Finding the biaxial strain in the (001) plane that gives TiAl (P4/mmm) a wanted minimum optical phonon frequency

At which biaxial strain in the (001) plane does TiAl (P4/mmm) have a minimum optical phonon frequency of 267.8 cm⁻¹, within 0.6 cm⁻¹? We answer this question with PBEsol calculations in the unnamed plane-wave code. For this question, the available settings are -3, -1.5, 0, +1.5 and +3 %, and we cannot compute any values in between.

The first run, at +3 %, gives 276.6 cm⁻¹. I start at one end of the range, and the result is too high. This leaves settings on one side only. With 0 %, the value becomes 271.6 cm⁻¹. We keep the direction of the last step and go further, to −3 %, where we get 264.6 cm⁻¹. A straight line through the last two runs reaches the target at about −1.6 %. The nearest available setting is −1.5 %, which gives 267.9 cm⁻¹. Since the value is within the tolerance, the search ends.